### A search of single layers for a prescribed electron affinity

This entry searches 14 single layers for an electron affinity of 5.011 eV, allowing a deviation of 0.100 eV. Each candidate is calculated separately with r2SCAN+rVV10 in the unnamed plane-wave code. The band gap of each candidate, known from earlier calculations, is listed in the table below.

```
candidate    band gap (eV)
SnS                   1.89
Li3AlGa2S6            3.22
ZnWO4                 4.01
Nb2S5                 1.07
BSb                   0.44
Li3Ga2FeS6            0.97
BN                    5.18
AlBr3                 4.68
BAs                   0.98
BP                    1.08
Mo3Se2S4              1.71
Cr2InFeI4O4           0.35
CrCl3                 2.60
PdN2O6                1.96
```

Within single layers, earlier calculations show that a smaller electron affinity mostly accompanies a larger band gap. Candidates are chosen with this in mind. Starting with SnS, one obtains an electron affinity of 3.051 eV. The value lies below the target. The search therefore turns to Cr2InFeI4O4, whose band gap of 0.35 eV is smaller, and obtains 5.043 eV. This crystal therefore meets the requirement, and the search ends.